### Selecting by work function from a set of films with (010) faces

Among 10 films with (010) faces, one with a work function of 3.4 eV, within 0.1 eV, is to be found. Candidates are calculated one by one with PBEsol in GPAW.

Before the search, we gather the mean nearest-neighbour distance of each candidate from earlier calculations into a table.

```
candidate       crystal structure    film  mean nearest-neighbour distance (Å)
TiSiGe(010)                  Fdd2   8.6 Å                                 2.57
TaWSi2Ge2(010)               Amm2   7.0 Å                                 2.58
Fe3Ni(010)                   Cmmm   5.8 Å                                 2.41
Ta2S5(010)                   Pmmn  15.0 Å                                 2.27
MoAsP(010)                 Cmc2_1   5.7 Å                                 2.40
Ca2Ge(010)                   Pnma   7.2 Å                                 2.89
MgZn3O4(010)                 Amm2   3.9 Å                                 1.90
SrAl2Ga2(010)                Imm2   4.5 Å                                 2.77
Ru2AsP(010)                Pmn2_1  11.2 Å                                 2.38
W3Mo(010)                    Immm   8.9 Å                                 2.67
```

For films with (010) faces, earlier results suggest that the work function tends to be smaller when the mean nearest-neighbour distance is larger. We let this guide the search.

A calculation for W3Mo(010) comes first and yields 4.8 eV. Since the value is too high, we look for a larger mean nearest-neighbour distance. Ca2Ge(010), at 2.89 Å, gives 3.3 eV. Since this crystal meets the target, the search is finished after two runs.